**Which of the crystals of space group R-3m that contain boron has the wanted maximum zone-centre phonon frequency without LO shift**

Among 8 crystals of space group R-3m that contain boron, we look for one that reaches a maximum zone-centre phonon frequency without LO shift of 662.2 cm⁻¹, within 20.0 cm⁻¹, calculating each candidate with PET-OMat-S in UPET. For each candidate, the bulk modulus is already known from earlier calculations:

| candidate | bulk modulus (GPa) |
|---|---|
| Zr2BC | 181 |
| GeB4 | 134 |
| TaB2 | 265 |
| Ta2Nb2WB5 | 250 |
| TaVB2 | 238 |
| Al8Si5B | 67 |
| Al8Ge5B | 61 |
| YPt3B | 174 |

Earlier results for crystals of space group R-3m that contain boron show that those with a higher bulk modulus mostly have a higher maximum zone-centre phonon frequency without LO shift, and this guides the choice of the next candidate.

For YPt3B, the first candidate, the calculated maximum zone-centre phonon frequency without LO shift is 430.8 cm⁻¹. Too low, so we pick a crystal with a higher bulk modulus, namely TaB2 at 265 GPa. It yields 873.2 cm⁻¹. A linear estimate gives a bulk modulus of about 222 GPa. TaVB2 comes nearest among the remaining candidates, with 238 GPa, and its result is 674.9 cm⁻¹. That matches the target of 662.2 cm⁻¹, and the search stops after three runs.